# Finding the biaxial strain in the (001) plane that gives MgO2 (Pa-3) a wanted minimum optical phonon frequency

This entry determines, by optB88-vdW calculations in VASP, the biaxial strain in the (001) plane at which MgO2 (Pa-3) attains a minimum optical phonon frequency of 219 cm⁻¹ within 1 cm⁻¹. Calculations can be done at -4.5, -3, -1.5 and 0 % and at no other settings.

Beginning with -4.5 %, I get 203 cm⁻¹.

I began at an extreme setting, and the value came out too low. That leaves the settings on a single side, and of these I take -1.5 % next. The result is 218 cm⁻¹. That meets the target: at -1.5 % the value is 218 cm⁻¹, after two runs in all.